At which share of Sb replaced by Bi does VFeSb (half-Heusler) have a transverse speed of sound of 2.16 km/s, within 0.06 km/s? This is determined with PBEsol calculations in the unnamed plane-wave code. Runs are possible only at 0, 25, 50, 75 and 100 %.

Run 1 is at 75 %: 1.81 km/s. This is too low, and one run does not show which direction raises it. A second run at 100 % gives 1.66 km/s. A straight-line estimate gives about 17 %. The nearest setting, 25 %, yields 2.50 km/s. A straight line through the last two runs reaches the target near 55 %. The nearest available setting, 50 %, gives 2.18 km/s. This meets the target: 50 % gives 2.18 km/s, after four runs.